A target mean nearest-neighbour distance among crystals of space group Pnma

Among 9 crystals of space group Pnma, we look for a mean nearest-neighbour distance of 2.219 Å within 0.040 Å, computing each candidate with PBEsol in VASP 6.6.1.

Each candidate comes with a known mean atomic mass, as listed here:

| candidate | mean atomic mass (u) |
|---|---|
| CaTiO3 | 27.19 |
| MnS2 | 39.69 |
| Gd2Se2O | 97.69 |
| CrCoP | 47.30 |
| MoO3 | 35.99 |
| YPt | 141.99 |
| LiZnF3 | 25.86 |
| NdGaO3 | 52.39 |
| RbBaI3 | 120.70 |

The choice follows a trend seen in earlier results for crystals of space group Pnma. Those with a higher mean atomic mass mostly also have a larger mean nearest-neighbour distance. For CaTiO3, the first candidate, we obtain a mean nearest-neighbour distance of 2.027 Å. The result lies below the target. We move to a higher mean atomic mass and choose CrCoP (47.30 u), which yields 2.227 Å. The result lies within the tolerance. We take this crystal as the answer and end the search.